The task is to find, among 8 crystals of two elements, a crystal whose Young's modulus is 274 GPa, with a tolerance of 9 GPa. Each candidate is calculated in turn using RPBE in VASP.

Earlier calculations give the volume per atom for every candidate, as set out in the following table.

| candidate | structure | volume per atom (Å³) |
|---|---|---|
| LiGa2 | fluorite | 18.77 |
| RuSb2 | Pnnm | 22.19 |
| CrN | rock salt | 9.25 |
| RuSi | CsCl type | 12.82 |
| GaP | zinc blende | 21.38 |
| CoSi2 | fluorite | 13.00 |
| SnC | zinc blende | 16.81 |
| ZnAu | CsCl type | 16.73 |

Within crystals of two elements, earlier calculations suggest that a larger volume per atom usually comes with a lower Young's modulus. That tendency guides which candidate is tried next.

We start with ZnAu. Its Young's modulus is 50 GPa. The result is below the target. We therefore move to a smaller volume per atom and take CrN (9.25 Å³), which gives 293 GPa. The result is above the target. We therefore move to a larger volume per atom and take RuSi (12.82 Å³), which gives 273 GPa. This is the crystal that was sought, so the search stops after three runs.